The mean nearest-neighbour distance of crystals of four elements and the search for a match

The task is to find which of 15 crystals of four elements has a mean nearest-neighbour distance of 1.9756 Å, give or take 0.0300 Å. Each candidate is calculated in turn with PET-OMAD-S, using UPET.

The following table shows the mean atomic mass of each candidate, a property available before the search begins.

| candidate | structure | mean atomic mass (u) |
|---|---|---|
| ZnH4SN2 | P2_1 | 16 |
| Al2InSb2As | Cm | 81 |
| AlSbPN | P3m1 | 48 |
| ZrHfTiN3 | P3m1 | 60 |
| Cs2SnI5Br | I4mm | 122 |
| AlGa2In3N6 | Amm2 | 50 |
| Al5InAs3N3 | P3m1 | 43 |
| Ba2ZrTiO6 | P4/mmm | 51 |
| Al2GaIn2N5 | I-4m2 | 42 |
| ZnHg6Te6Se | R3m | 151 |
| In4BSb4As | R-3m | 103 |
| AlGaInP3 | Imm2 | 51 |
| Zn6Cd2SeS7 | Cm | 58 |
| Hf4TaC2N3 | R-3m | 96 |
| Al4Co2CuPt | P1 | 61 |

Previous results for crystals of four elements point to a pattern. Those with a higher mean atomic mass tend to have a larger mean nearest-neighbour distance, and this pattern steers the search.

The first candidate is In4BSb4As, whose mean nearest-neighbour distance comes out at 2.8047 Å. Too high, so we move to a lower mean atomic mass. The choice is Al5InAs3N3, whose mean atomic mass is 43 u, and its result is 2.0996 Å. A linear estimate from the two latest results suggests a mean atomic mass of roughly 32 u. Among those not yet tried, Al2GaIn2N5 is nearest, with 42 u. Its result is 1.9857 Å. This is close enough to the target of 1.9756 Å, so this crystal is the one the search was looking for, found after three runs.